So, for Si3Ge9Sn4 (Cm): which biaxial strain in the (100) plane brings its mean nearest-neighbour distance to 2.464 Å, to within 0.002 Å? We'll work it out with MACE-MPA-0, using MACE 0.3.16. We can only run it at -3, -2, -1 and 0 %, so those are the settings to pick from.

Our first run is at 0 %, and it comes out at 2.484 Å. The value so far is too high, and we know that stretching a crystal usually moves its atoms apart. That points us to -1 %, which gives 2.473 Å. The linear estimate from the last two runs puts the target at about -1.8 %. At -2 %, the nearest option, we get 2.463 Å. This result meets the target within the tolerance, and with three runs made, we're finished.